## Selecting one of the crystals that contain oxygen by its density

The aim of this search is a density of 6.54 g/cm³ within 0.10 g/cm³ among 8 crystals that contain oxygen. The density of each candidate was calculated individually with PBEsol in GPAW. I used the already known mean atomic masses of the candidates, collected in the following table.

```
candidate           mean atomic mass (u)
NbWO5 (I4mm)                        51.0
Mg2ZnCdS3O (Pm)                     42.3
Sr2TiRuO6 (P4/mmm)                  42.0
SiO2 (fluorite)                     20.0
TiGeO4 (I-4)                        30.7
SiGeSn2O6 (R3)                      43.4
Ca2NbBiO6 (P4/mmm)                  47.8
Ba2TaIrO6 (P4/mmm)                  74.4
```

I picked the next candidate using a trend seen in earlier results for crystals that contain oxygen, where those with a higher mean atomic mass mostly also have a higher density.

For the first candidate, TiGeO4, the calculation gives 2.47 g/cm³.

Since the result falls short of the target, the next candidate has a higher mean atomic mass. I took Ba2TaIrO6 (74.4 u) and obtained 9.29 g/cm³.

From a linear estimate based on the last two results, the target corresponds to a mean atomic mass near 56.8 u. The closest remaining candidate is NbWO5, with 51.0 u. Its result is 4.66 g/cm³.

I stopped the search at this point. The results and the search rule put the wanted mean atomic mass between 51.0 u and 74.4 u, but no untried candidate lies in this interval. Of the crystals I computed, NbWO5 came closest, at 4.66 g/cm³.